At which biaxial strain in the (001) plane does the density of ZrSiS (P4/nmm) reach 4.89 g/cm³, to within 0.02 g/cm³? We answer this with PBEsol calculations in GPAW. Only the settings -2.4, -1.2, 0, +1.2 and +2.4 % are available for runs.

We start at 0 % and obtain 5.06 g/cm³.

The current result is too high. We know that stretching a crystal usually lowers its density, so we move to +2.4 %, and the value there is 4.89 g/cm³. This meets the target of 4.89 g/cm³ within the tolerance, so no further runs are needed. In total the search took two runs.